Adjusting biaxial strain in the (001) plane to reach a target Fermi velocity in MgNiH2 (P4/mmm)

The aim is to find the biaxial strain in the (001) plane at which the Fermi velocity of MgNiH2 (P4/mmm) reaches 7.860 ×10⁵ m/s, within 0.020 ×10⁵ m/s, using PBEsol calculations in VASP 6.6.1. At present, the calculations can be carried out at 0, +1, +2 and +3 % only.

The search begins at 0 %, which gives 7.901 ×10⁵ m/s. Starting from an end setting gave a result that is too high. The search therefore proceeds in the one direction left open, to +1 %, where the result is 7.893 ×10⁵ m/s. Next comes +3 %, further along the same direction, because the last step was too small. The result is 7.724 ×10⁵ m/s. The results at +1 % and +3 % lie on either side of the target. A run at +2 %, between them, gives 7.817 ×10⁵ m/s. At this point the search stops with no setting inside the tolerance. For the neighbours +1 % and +2 % the results enclose 7.860 ×10⁵ m/s, and the nearer one is +1 %, with 7.893 ×10⁵ m/s. Drawing a straight line between the two results gives about +1.4 % for the target.

All of the runs mentioned above appear in the following table, in the order they were carried out.

```json
[
  {"strain (%)": 0, "mean Fermi velocity (×10⁵ m/s)": 7.901},
  {"strain (%)": 1, "mean Fermi velocity (×10⁵ m/s)": 7.893},
  {"strain (%)": 3, "mean Fermi velocity (×10⁵ m/s)": 7.724},
  {"strain (%)": 2, "mean Fermi velocity (×10⁵ m/s)": 7.817}
]
```